## Picking a crystal from crystals of two elements by its density

Among 10 crystals of two elements, the search looks for one whose density comes to 10.78 g/cm³, give or take 0.30 g/cm³, calculating candidates one by one with r2SCAN in VASP. The following table gives the known mean atomic mass for every candidate.

```
candidate   structure  mean atomic mass (u)
GeO2             Pa-3                 34.88
SiO2             Pa-3                 20.03
IrRu            P-3m1                146.64
Ag3Hg      Cu3Au type                131.05
PdSi2            Pnnm                 54.20
Ba3Cu            Cmmm                118.88
NiAg             R-3m                 83.28
Cs3As        P6_3/mmc                118.41
AuSn           P4/mmm                157.84
Si5Ge7             Cm                 54.07
```

For crystals of two elements, previous calculations show that those with a higher mean atomic mass usually also have a higher density, and the search makes use of this trend.

The first candidate is Ba3Cu, and its density comes out at 3.66 g/cm³. That is too low, so the next candidate should have a higher mean atomic mass: IrRu, with 146.64 u. It gives 17.47 g/cm³. On a linear estimate from the last two results, the target lies at a mean atomic mass near 133.19 u. Ag3Hg, with 131.05 u, is the closest of the remaining crystals and gives 11.84 g/cm³. After three runs, the search ends without a match. Judging by the results gathered so far and the rule that steered the search, the crystal we are looking for should have its mean atomic mass somewhere between 118.88 u and 131.05 u, yet none of the candidates still untried falls in that window. The nearest result came from Ag3Hg, at 11.84 g/cm³.